This example shows how to search for the strain along [001] under uniaxial stress that brings the minimum direct gap of Cs2MgH2F2 (I4/mmm) to 3.64 eV, within 0.01 eV. Each run is a PBEsol calculation in FLEUR MaX-R8.1. Only the following settings are available for the runs: -3, -1.5, 0, +1.5 and +3 %.

We begin at −1.5 %, which gives 3.68 eV. This is above the target. To see which way to move, we need a second run, so we try +1.5 % and get 3.59 eV.

The last two runs define a straight line, which crosses the target near −0.2 %. The closest setting on offer is 0 %. It gives 3.64 eV. That falls within the tolerance, and the search is complete.